### The in-plane stress of In2Ir (Fddd) as a function of biaxial strain in the (010) plane

The aim is to find, by calculation with PBE in VASP, the biaxial strain in the (010) plane for which the in-plane stress of In2Ir (Fddd) equals -1.6 GPa within 0.3 GPa. Calculations are available at -1.6, -0.8, +0.8 and +1.6 % and at no other settings.

A first calculation is made at +1.6 % and returns 2.7 GPa.

With the current result too high, the next step follows from the fact that more stretching needs more tensile stress. That step is -0.8 %, and its value is -1.5 GPa. That is close enough to the target of -1.6 GPa, so no further run is needed.